For NbWMo2Se8 (P-6m2), we seek the strain along [1-100] under uniaxial stress giving a volume per atom of 20.984 Å³, with a tolerance of 0.020 Å³, from rev-vdW-DF2 calculations carried out in VASP. Calculations are available only at -1.5, -0.75, 0, +0.75 and +1.5 %.

At 0 %, the first calculation yields 20.856 Å³. It is known that stretching a crystal usually gives it more volume. As the result was too low, the search moved to +0.75 % and obtained 20.951 Å³. The direction was correct but the step too small. The run at +1.5 %, beyond the last one, yields 21.042 Å³. The search ends unsuccessfully: +0.75 % and +1.5 % are neighbours whose results enclose 20.984 Å³, yet both miss the tolerance. Interpolating linearly gives about +1.02 %. Of the two, +0.75 % is closer, at 20.951 Å³.